The band gap as a selection criterion for crystals that contain sulfur

Which of 10 crystals that contain sulfur has a band gap of 3.0 eV, within 0.1 eV? The band gap is calculated for one candidate at a time with PBEsol in Quantum ESPRESSO. The formation energy of each candidate is known from earlier calculations and is listed in the table below.

\begin{tabular}{lr}
\hline
candidate & formation energy (eV/atom) \\
\hline
TaSbS5 (I4mm) & -0.16 \\
Li3SbS4 (I-43m) & -0.74 \\
Zn3Se2S (Cmc2\_1) & -0.71 \\
HgS (R3m) & -0.18 \\
ZrSO (I-4m2) & -1.97 \\
ZnBeS2 (I-42d) & -0.96 \\
TaCu3Se3S (R3m) & -0.52 \\
Ga4CdAs4S (R3m) & -0.37 \\
RbAuS (Cmcm) & -0.73 \\
RbHS (P2\_1/m) & -0.80 \\
\hline
\end{tabular}

A guide for the search comes from earlier results for crystals that contain sulfur. Within this group, a higher formation energy mostly goes with a smaller band gap. The first run is for Li3SbS4 and gives 1.7 eV. Because the last result falls short of the target, ZnBeS2 is taken next for its lower formation energy of -0.96 eV/atom. Its result is 3.0 eV. That is within the tolerance, so this is the crystal the search was meant to find.